Calculations with PBEsol in the unnamed plane-wave code were performed for one candidate at a time, to identify which of 13 cadmium-doped crystals has a substitution energy of 8.350 eV within 0.300 eV. The table below lists the distance to the site's neighbours of each candidate as known from earlier calculations.

| candidate | crystal structure | defect | mean distance to neighbours (Å) |
|---|---|---|---|
| ScN | rock salt | Cd-doped, cell of 54 atoms | 2.357 |
| MnInO3 | P6_3/mmc | Cd-doped, cell of 30 atoms | 2.179 |
| CuAu | P4/mmm | Cd-doped, cell of 32 atoms | 2.752 |
| PtSi | Pnma | Cd-doped, cell of 32 atoms | 2.738 |
| AgPd2Sn | P4/mmm | Cd-doped, cell of 32 atoms | 2.863 |
| LaYAl2O6 | R32 | Cd-doped, cell of 40 atoms | 2.144 |
| SiO2 | P4_12_12 | Cd-doped, cell of 24 atoms | 2.073 |
| KZn2BBr2O3 | R32 | Cd-doped, cell of 63 atoms | 2.158 |
| YScGaN3 | P3m1 | Cd-doped, cell of 24 atoms | 2.354 |
| MgCu2GeTe4 | I-42m | Cd-doped, cell of 32 atoms | 2.786 |
| Ca3InO | Pm-3m | Cd-doped, cell of 35 atoms | 2.808 |
| AlFeCo2 | Heusler | Cd-doped, cell of 32 atoms | 2.526 |
| ZnCu2SiS4 | Pmn2_1 | Cd-doped, cell of 32 atoms | 2.500 |

Within cadmium-doped crystals, earlier results link a larger distance to the site's neighbours to a lower substitution energy in most cases. The candidates were chosen on this basis. Starting with Cd-doped YScGaN3, the substitution energy comes out as 6.178 eV. Since the value falls short of the target, Cd-doped KZn2BBr2O3 was taken next because of its smaller distance to the site's neighbours of 2.158 Å. The result is 0.799 eV. Cd-doped KZn2BBr2O3 moved the result away from the target. The distance to the site's neighbours thus does not fully govern the outcome, and the search was continued. To raise the result, a candidate with a smaller distance to the site's neighbours was selected: Cd-doped SiO2, with 2.073 Å. It gives 10.405 eV. From a straight line through the previous two results, the target corresponds to a distance to the site's neighbours of about 2.091 Å. Cd-doped LaYAl2O6, at 2.144 Å, is nearest among those left. Its result is 8.172 eV. With this result within the tolerance, the search is complete. It required four runs.